Search over 11 crystals of space group P4/nmm for a volume per atom of 22.9 Å³, within 0.4 Å³. Method: PBE+D3(BJ). Program: VASP. One candidate per run.

The mean atomic mass is known for all candidates and is given here.

| candidate | mean atomic mass (u) |
|---|---|
| ZrSiTe | 82.30 |
| CuI | 95.22 |
| GaReSi | 94.67 |
| BiP | 119.98 |
| CaHBr | 40.33 |
| GaN | 41.87 |
| SnO | 67.35 |
| LaCuSb2 | 111.49 |
| ZrO | 53.61 |
| CaClF | 31.51 |
| PbO | 111.60 |

Earlier results for crystals of space group P4/nmm show that a higher mean atomic mass mostly goes with a larger volume per atom. This guides the choice.

The first candidate is GaN. Its volume per atom is 12.1 Å³. The result is below the target. BiP has a higher mean atomic mass (119.98 u) and is tried next. It gives 23.5 Å³. A linear estimate from the last two results gives a mean atomic mass of about 115.87 u. The nearest candidate left is PbO (111.60 u). Result: 20.2 Å³. No match found. Going by the results so far and the search rule, the wanted crystal should have a mean atomic mass from 111.60 u to 119.98 u. No untried candidate has a mean atomic mass in this range. The closest result was 23.5 Å³, for BiP.